For CuPt (R-3m), the pressure that gives a Fermi velocity of 8.03 ×10⁵ m/s, within 0.01 ×10⁵ m/s, is sought with r2SCAN calculations in GPAW. Only the settings 0, 1.5, 3 and 6 GPa are available for runs.

The first run, at 0 GPa, gives 7.99 ×10⁵ m/s.

The first run used the extreme setting and gave a value that is too low, so only settings on one side remain. The next is 1.5 GPa, which gives 8.03 ×10⁵ m/s.

The result lies within tolerance, and the search is complete after two runs.